Among crystals of space group P1, one with the right band gap

The search covers 15 crystals of space group P1, looking for one with a band gap of 1.1 eV, within 0.2 eV. Each candidate is calculated separately with PBE in CP2K 2026.2. The atomic positions and cell shapes were taken from PBEsol relaxations done beforehand.

The mean atomic masses of all candidates are known from the start:

```
candidate      mean atomic mass (u)
LuScSiGeO7                     39.3
Pd4TeSe3S4                     76.5
Al3PdPt3Ge                    105.7
AuPtGe2Sn6                    125.0
Zr7HfO16                       44.7
Mg4SiGe2SnO12                  29.1
Sc2Al4GaInO12                  28.7
ZrSi2GeO8                      29.0
SiGe2CN4O2                     27.3
LaYSiGeO7                      40.0
Li3AgC2O6                      20.7
PtSn3P2                       102.2
ScGa4In3N8                     48.8
La3Y3TaNbO14                   53.7
TaNbN                          96.0
```

Among crystals of space group P1, a higher mean atomic mass has mostly gone with a smaller band gap in earlier results, and the search uses this to pick candidates. The search starts with LuScSiGeO7, whose band gap turns out to be 4.7 eV. Since the result is too high, the search turns to Al3PdPt3Ge, whose mean atomic mass is higher at 105.7 u. Its result is 0.0 eV. A linear estimate from the last two results points to a mean atomic mass near 90.2 u. The closest remaining candidate is TaNbN, with 96.0 u, and its result is 0.0 eV. The result is too low. Aiming higher, we pick a candidate with a lower mean atomic mass, namely Pd4TeSe3S4 with 76.5 u, and obtain 0.0 eV. Since the result is too low, the search turns to ScGa4In3N8, whose mean atomic mass is lower at 48.8 u. Its result is 1.1 eV. That matches the target of 1.1 eV within the tolerance, so the search ends with this crystal.